## Finding the biaxial strain in the (001) plane that gives Al2Se2BrCl (Pmm2) the wanted minimum optical phonon frequency

The goal is a minimum optical phonon frequency of 59.65 cm⁻¹ for Al2Se2BrCl (Pmm2), with a tolerance of 0.80 cm⁻¹, and the setting we vary is the biaxial strain in the (001) plane. Each run is a PBE+D3(BJ) calculation in VASP. Runs exist for -2.4, -1.2, 0, +1.2 and +2.4 %. Those are the only settings we can pick from.

Our first setting is 0 %, and it gives 64.57 cm⁻¹.

That's over the target, and a single run doesn't show the direction. So we try -2.4 %, and that gives 53.31 cm⁻¹.

A linear estimate from the last two points puts the target near -1.0 %. So we go to -1.2 %, the closest available setting, and get 59.76 cm⁻¹.

This result is within the tolerance, which ends the search.